Using UPET at the PET-OMat-S level, we searched for the share of Al replaced by Zn giving YAl2N3 (Cmc2_1) a lattice parameter b of 5.789 Å, within 0.003 Å. We can carry out calculations at 0, 8.33, 12.5 and 25 %, and at no other settings.

We started at 12.5 %, which gives 5.798 Å. The value lies above the target, so a second point at 25 % was calculated to fix the direction. It gives 5.851 Å. That step went the wrong way, so we tried 8.33 %, on the other side, which gives 5.790 Å. That is within the tolerance of the target, so the search stops here.